**Screening crystals of three elements for a target volume per atom**

Which of 13 crystals of three elements has a volume per atom of 11.243 Å³, within 0.500 Å³? The volume per atom is calculated for one candidate at a time, with SevenNet-l3i5 in SevenNet 0.13.0. The candidates and their known mean atomic masses are listed below.

| candidate | structure | mean atomic mass (u) |
|---|---|---|
| Y4PSe3 | Pm-3m | 78 |
| Zr3Al3C5 | P6_3/mmc | 38 |
| HfNb3O8 | Immm | 49 |
| PtMoSe4 | Cmmm | 101 |
| Cs3Bi2Br9 | P-3m1 | 110 |
| Zr6In2Ni | P-62m | 93 |
| Cu2BrN | P-4m2 | 55 |
| AlGa3O6 | Cm | 33 |
| Si5Ge6Pb | Cm | 65 |
| Zn2CdO3 | Imm2 | 49 |
| NiPdSn8 | C222 | 111 |
| HfVO4 | I4_1md | 49 |
| Zr3SiO8 | P-43m | 36 |

We choose candidates using a trend in earlier results for crystals of three elements. In these, the volume per atom is mostly larger when the mean atomic mass is higher.

The search begins with NiPdSn8. Its volume per atom is 23.967 Å³.

This is too high, so the next candidate has a lower mean atomic mass: Y4PSe3, with 78 u. It gives 23.794 Å³.

Since the value is too high, we move to a lower mean atomic mass. The candidate is Zr3Al3C5 (38 u), which gives 12.342 Å³.

By a linear estimate, the target needs a mean atomic mass of about 34 u. Among the remaining crystals, AlGa3O6 is closest at 33 u. Its result is 10.563 Å³.

A straight line through the last two results puts the target at a mean atomic mass of about 35 u. Of the candidates left, Zr3SiO8 comes nearest, with 36 u. It gives 10.893 Å³.

The value fits the target within the tolerance. The search ends after five runs.